## Finding a target volume per atom among crystals that contain indium

Using PBE in VASP, we calculate the volume per atom of 9 crystals that contain indium one by one until one reaches 14.969 Å³, within 0.400 Å³.

Each candidate's mean atomic mass is known from the start and appears in the following table.

```
candidate              mean atomic mass (u)
GaInN2 (P-4m2)                        53.14
InAuPd3Sn (P3m1)                     124.96
Al3GaIn2Sb6 (C2)                      92.57
Al3InN4 (P-43m)                       31.47
Zr9Mn7In12Tl2 (Fm-3m)                 99.74
InSi2N (P6_3/mmc)                     46.25
Al4InPb (P2/m)                        71.66
AlGaIn2P4 (Pc)                        56.28
Ga3InAsN3 (P3m1)                      55.12
```

To choose among the candidates, we use what earlier results for crystals that contain indium show: a higher mean atomic mass mostly comes with a larger volume per atom.

The first calculation, for Al4InPb, gives a volume per atom of 21.745 Å³.

The value is too high. A lower mean atomic mass should help, so InSi2N (46.25 u) is next. Its result is 15.150 Å³.

That is within the tolerance of the target, and this crystal is the one we wanted.